# Finding the biaxial strain in the (001) plane at which ZrO2 (P4_2/nmc) reaches a target band gap

At which biaxial strain in the (001) plane does the band gap of ZrO2 (P4_2/nmc) come to 3.4 eV, within 0.1 eV? This was determined from PW91 calculations in ABINIT. Each structure had been relaxed with PBE before the present calculations. Within this study, runs can be made at -3, -1.5, 0, +1.5 and +3 % and at no other setting.

The first run, at +1.5 %, gives 3.7 eV. This is too high. Since one run does not show which direction to take, a second run was made at +3 %, giving 3.5 eV. After two runs, the setting +3 % gives 3.5 eV, which meets the target of 3.4 eV.